**Target band gap for Bi2SeO2 (I4/mmm): search over pressure**

At which pressure does the band gap of Bi2SeO2 (I4/mmm) come to 0.44 eV, within 0.01 eV? Calculations with PBE in VASP 6.6.1 are used to answer this. Runs can be performed at 0, 1.5, 3 and 4.5 GPa, and at no other setting.

At 3 GPa, the first run yields 0.49 eV. The result exceeds the target. To establish the direction, a second run is made at 4.5 GPa. It gives 0.54 eV.

From a straight line through the two latest runs, the target lies at about 1.5 GPa. The nearest setting available is 1.5 GPa. It gives 0.44 eV. This meets the target within the tolerance. In total, three runs were needed.